Adjusting the biaxial strain in the (001) plane to set the mean nearest-neighbour distance of Si3Ge (Cm)

At which biaxial strain in the (001) plane does the mean nearest-neighbour distance of Si3Ge (Cm) reach 2.352 Å, within 0.002 Å? We answer this with a series of PBEsol calculations in GPAW 26.7.0. Runs were possible at -3, -2, -1 and 0 % and at no other settings, which limits the question to these points.

The search opens with a run at -3 %, which gives 2.324 Å. The value so far was too low. Because stretching a crystal usually moves its atoms apart, the next run used -1 %, which gave 2.353 Å. That is close enough to the target of 2.352 Å, and the search is complete after two runs.